Locating the biaxial strain in the (001) plane at which YScO3 (Pnma) attains a given mean nearest-neighbour distance

The aim was to find the biaxial strain in the (001) plane for which YScO3 (Pnma) has a mean nearest-neighbour distance of 2.150 Å, to a tolerance of 0.001 Å. Calculations were carried out with MACE-MPA-0 in MACE. Runs are available at 0, +1.5, +3 and +4.5 % and at no other settings.

At 0 %, the initial run gave a value of 2.131 Å. It is known that stretching a crystal usually moves its atoms apart. With the current value too low, the search moved to +3 %, where the result was 2.146 Å.

A straight line through the last two points reaches the target at about +3.8 %. The nearest available setting is +4.5 %, which gave 2.152 Å. Although the target of 2.150 Å is bracketed by the results for +3 % and +4.5 %, two neighbouring settings, neither lies within the tolerance, so the search stops without a match. The closest result is 2.152 Å, obtained with +4.5 %. Interpolating linearly, the target would be reached at roughly +4.0 %.